# Screening crystals that contain aluminium by their effective hole mass

Here we search 8 crystals that contain aluminium for one whose effective hole mass comes to 0.155 mₑ within 0.010 mₑ. Calculations with PBE in CP2K 2026.2 are run for one candidate at a time. The structures themselves come from an earlier relaxation with PBEsol, not from the method used for the properties. We begin with what earlier calculations tell us: the band gap of every candidate, shown in the table below.

```
candidate         band gap (eV)
Sc2AlInN4 (R-3m)          1.372
AlGa3In2N6 (P1)           1.388
YAl2InO6 (Cm)             3.019
Al3GaB2N6 (P31m)          3.881
Al6GaSb7 (I-4m2)          0.986
YSc2AlN4 (Pm)             1.629
AlGaBN3 (P3m1)            2.847
Al4InP5 (R3m)             1.180
```

Earlier results for crystals that contain aluminium show that those with a larger band gap mostly have a larger effective hole mass. We used this to guide our choice of candidates.

We begin the search with YAl2InO6 and obtain an effective hole mass of 4.027 mₑ. This is too high, so we next take a crystal with a smaller band gap: Al6GaSb7, whose band gap is 0.986 eV. It gives 0.160 mₑ. This crystal is therefore the one we set out to find, with 0.155 mₑ as the target, and no further candidates needed checking.